**Search over pressure for a set mean nearest-neighbour distance of BaAlGeH (P3m1)**

Aim: find the pressure at which BaAlGeH (P3m1) has a mean nearest-neighbour distance of 2.1215 Å (tolerance 0.0020 Å). Method: PBEsol, run in Quantum ESPRESSO 7.5. Possible settings for the runs: 0, 2, 4 and 8 GPa only.

Starting at 0 GPa gives 2.1481 Å. As the value is too high and pressure usually brings the atoms closer together, the search moves to 2 GPa. This gives 2.1326 Å. A straight line through the last two runs reaches the target at about 3.4 GPa. Nearest available setting is 4 GPa, which gives 2.1206 Å. That meets the target of 2.1215 Å within tolerance. No further runs needed.